Which of 14 films that contain vanadium has a surface energy of 0.55 J/m², within 0.04 J/m²? The surface energy is calculated for one candidate at a time with CHGNet 0.3.0 in the chgnet package.

The candidates and their mean nearest-neighbour distances, as found in earlier calculations, are these:

```
candidate    crystal structure    film  mean nearest-neighbour distance (Å)
BiVO4(100)              P4/nbm   5.6 Å                               1.8351
MgV2O6(010)               C2/m   6.9 Å                               1.7470
TaVO5(010)              P2_1/m   7.4 Å                               1.7921
TiVO4(100)               I-4m2   7.5 Å                               1.8589
Ca2VN3(001)               C2/c  17.2 Å                               2.0026
VPd3(100)               I4/mmm   5.7 Å                               2.6687
VF2(001)                rutile   6.6 Å                               2.0488
VMn2Si(110)            Heusler   5.9 Å                               2.3825
Hf2VRh(110)             P4/mmm   6.8 Å                               2.7685
V2ZnAl(110)             P4/mmm   5.5 Å                               2.5508
NaVO3(001)                C2/c  11.2 Å                               1.8430
V2O5(010)                 Pmmn  17.5 Å                               1.7281
VPt3(111)           Cu3Au type   4.5 Å                               2.5667
GdVO4(110)            I4_1/amd   5.1 Å                               1.8288
```

Earlier results for films that contain vanadium show that those with a larger mean nearest-neighbour distance mostly have a higher surface energy. This guides the choice among the candidates.

1. The first candidate is TiVO4(100), with a surface energy of 0.38 J/m².
2. To raise the result, we choose VF2(001), whose mean nearest-neighbour distance of 2.0488 Å is larger. The calculation gives 0.77 J/m².
3. The last two results, joined by a straight line, reach the target at a mean nearest-neighbour distance of about 1.9417 Å. Next comes Ca2VN3(001), the closest left at 2.0026 Å, which gives 0.56 J/m².

With a value this close to the target of 0.55 J/m², this crystal is the answer, found after three runs.